Finding the biaxial strain in the (001) plane that gives SnO2 (rutile) the volume per atom we want

Our task is to find the biaxial strain in the (001) plane at which SnO2 (rutile) has a volume per atom of 12.572 Å³, within 0.020 Å³. We shall do this by running PBEsol calculations in VASP. You cannot pick any setting you like, though. A run can be carried out at 0, +0.75, +1.5 and +2.25 % only.

The first run, at +0.75 %, gives 12.334 Å³. At the moment the value is too low. It helps to recall that stretching a crystal usually gives it more volume. Following this, we choose +2.25 %, and the result is 12.584 Å³. That is close enough to the target of 12.572 Å³, and we can stop. Interpolating between the runs we have made, exactly 12.572 Å³ corresponds to about +2.178 %.